### Crystals that contain silicon screened for a given degree of spin polarisation near the Fermi level

It is to be determined which of 8 crystals that contain silicon reaches a degree of spin polarisation near the Fermi level of 45 %, with a tolerance of 2 %. The calculations are run one candidate at a time in GPAW, with PW91. All structures had been relaxed beforehand, with PBEsol.

The mean atomic mass is already known for each candidate and is listed below.

\begin{tabular}{lrr}
\hline
candidate & structure & mean atomic mass (u) \\
\hline
MnSi & P2\_13 & 42 \\
HfCoNiSi2 & I-4m2 & 70 \\
MnFePdSi & F-43m & 61 \\
MnCo2Si & Heusler & 50 \\
Ti3Co3SiGe2 & P-62m & 55 \\
YMnSi & P4/nmm & 57 \\
Hf3Co3SiGe2 & P-62m & 98 \\
ZrCoNiSi2 & I-4m2 & 53 \\
\hline
\end{tabular}

Previous calculations on crystals that contain silicon mostly show a lower degree of spin polarisation near the Fermi level for those with a higher mean atomic mass. The search was guided accordingly.

First, YMnSi is tried, giving 40 %. With the result below the target, Ti3Co3SiGe2 is calculated next, as its mean atomic mass of 55 u is lower. This yields 5 %. With Ti3Co3SiGe2, the result moved away from the target instead of toward it. The mean atomic mass is evidently not all that counts, and further candidates are tried. With the result below the target, MnSi is calculated next, as its mean atomic mass of 42 u is lower. This yields 44 %. The target of 45 % is met by MnSi, with 44 %. Three runs were needed.